### Searching crystals of space group R3m for a target effective hole mass

Using LAK in VASP, we look through 13 crystals of space group R3m one by one for an effective hole mass of 0.47 mₑ, within 0.04 mₑ. The band gap of each candidate is already known from earlier calculations and is listed below.

| candidate | band gap (eV) |
|---|---|
| Si4SnC5 | 1.504 |
| SiSnC2 | 1.660 |
| Zn2TeSe | 1.166 |
| MgZnTe2 | 1.937 |
| KScTeS | 1.212 |
| HfTiPb2O6 | 3.106 |
| Al2SbAs | 1.012 |
| ScGaO3 | 2.685 |
| YSc2Ga2N5 | 1.448 |
| LuScO3 | 3.475 |
| NaPCO | 2.785 |
| ScBiO3 | 1.560 |
| TiSnPb2O6 | 3.108 |

In earlier work on crystals of space group R3m, the effective hole mass has generally been larger where the band gap is larger, so we pick candidates with that in mind. We start with Zn2TeSe, which gives 0.26 mₑ. This is below the target, so we move to a crystal with a larger band gap, namely YSc2Ga2N5 (1.448 eV), which gives 0.73 mₑ. From a straight line through the last two results, the band gap we want is about 1.292 eV. The nearest remaining candidate is KScTeS (1.212 eV), giving 0.41 mₑ. We have stopped the search here. The closest value we found was 0.41 mₑ, for KScTeS, whereas the results to date and the guiding rule put the band gap of the wanted crystal between 1.212 eV and 1.448 eV. None of the candidates not yet tried lies within that window.